The aim is to find the biaxial strain in the (001) plane at which SiC (zinc blende) has an electronic permittivity of 7.32, within 0.01. Each run is a PBEsol calculation in VASP 6.6.1. Runs can only be done at 0, +1.5, +3 and +4.5 %.

The first setting is 0 %, and it gives 7.07.
An end setting was tried first, and the value it gave lies below the target. The remaining candidates are therefore all on one side. +3 % is next and yields 7.22.
A straight line through the last two runs reaches the target at about +5.0 %. The nearest available setting is +4.5 %, which gives 7.32.
This is within the tolerance, and the search ends after three runs.

The following table gives each run in sequence, from first to last.

| strain (%) | electronic relative permittivity |
|---|---|
| 0 | 7.07 |
| 3 | 7.22 |
| 4.5 | 7.32 |